Among 11 crystals of space group Pm, one with an effective electron mass of 0.320 mₑ, within 0.030 mₑ, was sought. Each candidate was calculated in turn with RPBE in SIESTA 5.4.2. Before these calculations, all structures were relaxed with PBEsol.

Earlier calculations had already given the band gap for every candidate, as shown in the following table.

```
candidate     band gap (eV)
La2LuScO6              3.76
Al4Ga4Sb3As5           0.41
Al6Sb3As2P             0.70
ScAl2GaO6              3.53
Sc3BN4                 0.73
Hf3Si2GeN8             2.13
Zr3Si2GeN8             1.75
Al2AsP                 1.39
ZrHfTi2O8              3.34
In2AsP                 0.37
AlInAsP                1.38
```

Earlier results for crystals of space group Pm showed that those with a larger band gap mostly had a larger effective electron mass. This guided the choice of candidates.

The search began with In2AsP, whose effective electron mass came out as 0.032 mₑ.

The result was below the target, and the next candidate was chosen with a larger band gap. This was AlInAsP (1.38 eV), which gave 0.138 mₑ.

A straight line through the last two results put the target at a band gap of about 3.11 eV. Of the crystals left, ZrHfTi2O8 came nearest (3.34 eV), and it gave 1.017 mₑ.

From the last two results, a straight line pointed to a band gap of about 1.79 eV. The remaining crystal closest to this was Zr3Si2GeN8, with 1.75 eV. Its result was 0.460 mₑ.

A linear estimate from the last two results placed the target near a band gap of 1.35 eV. The closest remaining candidate was Al2AsP, at 1.39 eV, which gave 0.317 mₑ.

With this, the crystal matching 0.320 mₑ had been found, after five runs.